### Finding the pressure that gives PtWSe4 (P2/m) a chosen lattice parameter a

The lattice parameter a of PtWSe4 (P2/m) is to be brought to 5.6089 Å, within 0.0070 Å, by varying the pressure. Each run is an rVV10 calculation in VASP. The accessible settings are limited to 0, 0.5, 1 and 1.5 GPa.

At 1.5 GPa the first run gives 5.5280 Å.
1 GPa is chosen next, because the value is too low and pressure usually shortens the lattice parameters. It gives 5.5660 Å.
By a straight line through the last two points, the target lies at about 0.44 GPa. 0.5 GPa is nearest and gives 5.6097 Å.
The target 5.6089 Å is met within the tolerance, and the search ends.